Tuning the electronic permittivity of LuTaO4 (P-4m2) by pressure

The question addressed here is at which pressure the electronic permittivity of LuTaO4 (P-4m2) equals 5.92 to within 0.01. Calculations with PBE in VASP are used to answer it. The available runs are restricted to the settings 0, 5, 10, 15 and 20 GPa.

A first calculation at 0 GPa gives 5.85. Because the initial run was made at the extreme setting and its value was too low, the search could continue in one direction only. At 10 GPa the value is 5.92. The result agrees with the target of 5.92 within the tolerance, so no further run is needed.